We want to find the strain along [100] under uniaxial stress at which AlIn3N4 (Pm) has a band gap of 1.385 eV, give or take 0.010 eV. To find it, we run mBJ calculations in VASP. For the geometry, we relied on structures that had already been relaxed with r2SCAN. The available settings are limited to -2, -1, 0, +1 and +2 %.

Our first try is at -2 %, which gives 1.475 eV. The first run already used a setting at one end of the range, and its result came out too high. That leaves only the settings on one side, so the next run uses -1 %, which gives 1.427 eV.

From a straight line through the previous two runs, the estimate is about -0.1 %. The next run is at 0 %, as near to it as we can get, giving 1.378 eV. That is within the tolerance, so the search ends here.